Calculations with MACE-MPA-0 in MACE are used to search 12 crystals of four elements for one whose Young's modulus comes to 164.0 GPa, allowing a deviation of 7.0 GPa, with one candidate calculated at a time.

Previous calculations supply the volume per atom of all candidates considered here, which are listed in the following table.

| candidate | structure | volume per atom (Å³) |
|---|---|---|
| In2BAsP2 | I-4m2 | 21.668 |
| MgCd3Se2S2 | P-42m | 27.433 |
| AlGa5Sb3N3 | Pm | 22.740 |
| YSc2BiO6 | P-6m2 | 14.367 |
| Mn2CoAgSb2 | R3m | 19.418 |
| HfV2Si3C6 | P31m | 11.589 |
| KLaZr2O6 | P4/mmm | 14.546 |
| BaMnBiP | I4/mmm | 27.066 |
| Li3V2SbO6 | C2/m | 10.663 |
| Si6GeSn2C7 | Imm2 | 13.151 |
| Ca4BiPO | I4mm | 25.054 |
| V4Ni4Si3Ge | Pm | 12.405 |

Previous results for crystals of four elements suggest an opposing trend: where the volume per atom is larger, the Young's modulus is mostly lower, and the search draws on this.

The first candidate is Ca4BiPO, and its Young's modulus is calculated to be 79.7 GPa. This falls short of the target, and the search therefore turns to a crystal with a smaller volume per atom, namely Mn2CoAgSb2 (19.418 Å³). Its result is 70.2 GPa. Contrary to what the rule of thumb suggests, the value for Mn2CoAgSb2 lies further from the target, and the volume per atom clearly does not account for everything. The search proceeds nonetheless. Because the value is below the target, HfV2Si3C6 is tried next, since its volume per atom of 11.589 Å³ is smaller. It returns 210.2 GPa. A linear estimate based on the last two results suggests a volume per atom of about 14.173 Å³. Of the remaining crystals, YSc2BiO6 (14.367 Å³) lies nearest to this, and its result is 147.3 GPa. A linear estimate from the two latest results gives a volume per atom of about 13.629 Å³ for the target, and Si6GeSn2C7, which at 13.151 Å³ comes nearest among the remaining crystals, gives 162.1 GPa. It follows that this is the crystal being looked for, found after five runs.